At which strain along [001] under uniaxial stress does MgSe (rock salt) attain a volume per atom of 20.49 Å³, to within 0.02 Å³? This was determined from PET-OMAD-S calculations performed with UPET. Calculations are available only at the following settings: 0, +1.2, +2.4 and +3.6 %.

The first run, at 0 %, gives 20.20 Å³. Because stretching a crystal usually gives it more volume, a value that is too low indicates on which side the target lies. The next run was therefore made at +1.2 % and yielded 20.35 Å³. A linear estimate from the last two results places the target near +2.3 %. At the closest available setting, +2.4 %, we obtain 20.50 Å³. With the target of 20.49 Å³ reproduced within the tolerance, the search is complete.